Which of the mercury-doped crystals has the wanted change in volume per atom

I search 12 mercury-doped crystals for a change in volume per atom of 1.663 %, allowing 0.200 %. One candidate at a time, I compute the change in volume per atom with PBEsol in Quantum ESPRESSO.

From earlier calculations, the candidates have the following distances to the site's neighbours.

| candidate | crystal structure | defect | mean distance to neighbours (Å) |
|---|---|---|---|
| Ti4C3 | R-3m | Hg-doped, cell of 28 atoms | 2.38 |
| Nb3In | Pm-3n | Hg-doped, cell of 32 atoms | 2.94 |
| GaIn2SbAs2 | P3m1 | Hg-doped, cell of 24 atoms | 2.65 |
| Al2Ga3Sb5 | R3m | Hg-doped, cell of 30 atoms | 2.75 |
| ScZnAlO4 | R3m | Hg-doped, cell of 28 atoms | 2.14 |
| Al2GaSb3 | P3m1 | Hg-doped, cell of 36 atoms | 2.76 |
| AlBP2 | P-4m2 | Hg-doped, cell of 32 atoms | 2.44 |
| AuPd | R-3m | Hg-doped, cell of 32 atoms | 2.83 |
| BPS4 | I-4 | Hg-doped, cell of 30 atoms | 2.46 |
| YZn | CsCl type | Hg-doped, cell of 32 atoms | 3.11 |
| Al2GaP3 | P3m1 | Hg-doped, cell of 24 atoms | 2.50 |
| AlGaIn3P5 | R3m | Hg-doped, cell of 40 atoms | 2.54 |

Among mercury-doped crystals, a larger distance to the site's neighbours has mostly gone with a smaller change in volume per atom in earlier results, and this guides my choice.

The first candidate is Hg-doped YZn. Its change in volume per atom is 1.260 %. The value is too low, so the next candidate is Hg-doped Nb3In, with a smaller distance to the site's neighbours of 2.94 Å. It yields −0.191 %. The result for Hg-doped Nb3In moved away from the target, against the rule of thumb. So the distance to the site's neighbours is not all that counts, and I continue the search. Since that falls short, I pick Hg-doped GaIn2SbAs2, with the smaller distance to the site's neighbours of 2.65 Å. Its result is 0.861 %. Linear estimate: a distance to the site's neighbours of about 2.43 Å. Among the remaining crystals Hg-doped AlBP2 is closest, with 2.44 Å, and I find 0.468 %. Contrary to the rule of thumb, Hg-doped AlBP2 brings me further from the target. I note that the distance to the site's neighbours is not all that counts and carry on. Since that falls short, I pick Hg-doped ScZnAlO4, with the smaller distance to the site's neighbours of 2.14 Å. Its result is 4.388 %. A straight line through the last two results puts the target at a distance to the site's neighbours of about 2.35 Å. Of the crystals left, Hg-doped Ti4C3 comes nearest (2.38 Å), and it gives 1.601 %. This is the crystal I was looking for, found after six runs.